Which of 11 sheets that contain hafnium reaches an ionisation energy of 6.172 eV, within 0.050 eV? We compute candidates one by one using r2SCAN in GPAW 26.7.0. The structures come from an earlier relaxation with PBE, a different method from the one used here.

Below, the table gives each candidate with its band gap from earlier calculations.

```
candidate     band gap (eV)
ZrHf2S6               1.593
HfSeS                 1.139
HfPtS4                1.115
Hf2TiSe2S4            0.634
HfO2                  5.419
ZrHfSe2S2             0.864
Zr2Hf2Se3S5           1.106
ZrHf3Te4Se4           0.467
ZrHf2TeSe3S2          0.451
HfTiSe4               0.162
Hf3SeS5               1.405
```

Among sheets that contain hafnium, a larger band gap mostly goes with a higher ionisation energy, according to earlier results. The search uses this to pick candidates.

ZrHf2S6 goes first, with an ionisation energy of 6.756 eV.

Since the value is too high, we try Hf2TiSe2S4, which has a smaller band gap (0.634 eV). Result: 6.096 eV.

We fit a straight line to the last two results and find a band gap of about 0.744 eV. Among the rest, ZrHfSe2S2 (0.864 eV) is nearest. It gives 6.138 eV.

This is the crystal we want, and the search ends.